Matching a required electron affinity among films that contain zirconium

The search is for a crystal among 12 films that contain zirconium whose electron affinity is 2.34 eV, within 0.09 eV. Candidates are calculated one at a time with PBEsol in the unnamed plane-wave code.

From earlier calculations, the band gaps of the candidates are as follows.

```json
[
  {"candidate": "ZrSO(100)", "crystal structure": "P4/nmm", "film": "10.7 Å", "band gap (eV)": 1.42},
  {"candidate": "CaZrS3(010)", "crystal structure": "Pnma", "film": "3.7 Å", "band gap (eV)": 2.12},
  {"candidate": "ZrTiPb2O6(010)", "crystal structure": "Amm2", "film": "8.0 Å", "band gap (eV)": 2.69},
  {"candidate": "Zr5Si5Se4O16(001)", "crystal structure": "–", "film": "13 Å, Se at the surface", "band gap (eV)": 0.42},
  {"candidate": "ZrSiC2(10-10)", "crystal structure": "P6_3mc", "film": "14.3 Å", "band gap (eV)": 0.24},
  {"candidate": "ZrPtSn2Te8(110)", "crystal structure": "–", "film": "11 Å, Zr at the surface", "band gap (eV)": 0.24},
  {"candidate": "Ba2ZrO4(100)", "crystal structure": "I4/mmm", "film": "4.2 Å", "band gap (eV)": 2.86},
  {"candidate": "ZrO2(100)", "crystal structure": "P4_2/nmc", "film": "10.8 Å", "band gap (eV)": 3.46},
  {"candidate": "Zr2Ge4SO11(10-11)", "crystal structure": "–", "film": "12 Å, S at the surface", "band gap (eV)": 2.48},
  {"candidate": "Zr5Se2O8(101)", "crystal structure": "–", "film": "15 Å, Se at the surface", "band gap (eV)": 1.25},
  {"candidate": "Zr5Ti5S2O18(100)", "crystal structure": "–", "film": "10 Å, S at the surface", "band gap (eV)": 2.35},
  {"candidate": "ZrSiO4(001)", "crystal structure": "I4_1/a", "film": "10.5 Å", "band gap (eV)": 4.09}
]
```

Among films that contain zirconium, a larger band gap has mostly gone together with a smaller electron affinity in earlier results, and the choice of candidates follows this trend.

The calculation for the first candidate, ZrSiC2(10-10), yields 3.00 eV. Too high a result calls for a larger band gap. The choice falls on Zr5Se2O8(101), whose band gap is 1.25 eV, and it gives 4.69 eV. Against the rule of thumb, Zr5Se2O8(101) moved the value away from the target. The band gap alone does not decide the result, and the search continues. Since the value is too high, ZrO2(100) is chosen next for its larger band gap of 3.46 eV. It yields 2.36 eV. With this result the search is complete after three runs, and this crystal is the one sought.